Task: among 11 crystals of three elements, find one with a formation energy of -0.8445 eV/atom, within 0.1000 eV/atom. I compute one candidate at a time, using r2SCAN in the unnamed plane-wave code. Known mean atomic mass for all candidates:

```
candidate        mean atomic mass (u)
Ti3InN4 (Pm-3m)                    39
CuRhMo2 (P4mm)                     90
Sr6TiO8 (Fm-3m)                    47
InBO3 (R-3c)                       35
Fe6Co5Ni (Cmmm)                    57
V2FeW (Heusler)                    85
ZrSn3S8 (R-3m)                     59
ZrZnNi4 (F-43m)                    65
SiGe2Sn (Pm)                       73
HfTiO4 (Cmmm)                      48
Zn5Cd2Te7 (R3m)                   103
```

Earlier results for crystals of three elements show that those with a higher mean atomic mass mostly have a higher formation energy. I use this to choose candidates. HfTiO4 comes first. It gives -3.5063 eV/atom. Below target. The next choice is CuRhMo2, with a higher mean atomic mass of 90 u, giving 0.1264 eV/atom. That is above the target. Next is SiGe2Sn, with a lower mean atomic mass of 73 u. Result: 0.0744 eV/atom. Too high. Moving to a lower mean atomic mass, the next choice is ZrSn3S8 (59 u), which yields -0.7884 eV/atom. This is the crystal I was looking for.